### MoSiGe (Fdd2): thickness of a film with (010) faces needed for a given surface energy

At which thickness of a film with (010) faces does MoSiGe (Fdd2) have a surface energy of 1.623 J/m²? Tolerance 0.010 J/m². Runs use r2SCAN in GPAW. We can compute at 4.4, 6.6, 8.8 and 11 Å and at no other settings.

First run at 8.8 Å: 1.523 J/m². Value too low so far. Direction unknown, so tried 4.4 Å. Got 1.766 J/m².

The target sits between 4.4 Å and 8.8 Å. So 6.6 Å next. Value: 1.624 J/m². This meets the target of 1.623 J/m². Done after three runs.